Adjusting biaxial strain in the (110) plane to obtain a given volume per atom for MgAg (CsCl type)

This section determines the biaxial strain in the (110) plane at which MgAg (CsCl type) attains a volume per atom of 19.029 Å³, within 0.040 Å³, using PBE calculations carried out in VASP. Calculations are available at 0, +0.8, +1.6 and +2.4 % and at no other settings.

The first run, at 0 %, gives 18.525 Å³. It is known that stretching a crystal usually gives it more volume. Given a value that is too low, the search turns to +1.6 %, where the result is 18.919 Å³. A straight line through the last two runs reaches the target at about +2.05 %. The nearest available setting is +2.4 %, which gives 19.118 Å³. Both +1.6 % and +2.4 %, adjacent in the list of settings, give results on opposite sides of the target of 19.029 Å³, and neither is close enough. The nearer is +2.4 %, with 19.118 Å³. Interpolating linearly between them gives about +2.04 %.

All runs described above are collected in the following table, in the order in which they were carried out.

```
strain (%)  volume per atom (Å³)
0                         18.525
1.6                       18.919
2.4                       19.118
```